### Dependence of the band gap of H4C8N (P-1) on pressure

At what pressure does the band gap of H4C8N (P-1) reach 2.187 eV within 0.010 eV? Runs with HSE06+D3 in VASP 6.6.1 settle this. Calculations are available only at 0, 0.5, 1, 1.5 and 2 GPa, so the answer must be chosen from these settings.

The search begins at 1 GPa with a value of 2.050 eV. The value is too low so far, and the direction of change is not yet known, so 1.5 GPa is tried next. The result is 1.999 eV. A linear estimate places the target at about -0.34 GPa. At 0 GPa, the nearest available setting, the result is 2.180 eV. This agrees with the target of 2.187 eV within the tolerance, so the search ends after three runs.